Problem: at which biaxial strain in the (100) plane does the mean nearest-neighbour distance of Fe2CoNiB4 (Pm) reach 1.9389 Å, to within 0.0006 Å? This is answered by calculations with PBEsol in VASP. The available settings are -1.5, -1, -0.5 and 0 %. Runs cannot be performed anywhere else.

A first calculation at 0 % yields 1.9503 Å. So far the result is too high, and stretching a crystal usually moves its atoms apart. This points to −0.5 %, where we obtain 1.9476 Å. Right direction, but not far enough. The next run, at −1 %, gives 1.9444 Å. Linearly, the target would lie at about −1.86 %. The closest setting available is −1.5 %. It gives 1.9390 Å. That lies within the tolerance, and the search is complete after four runs.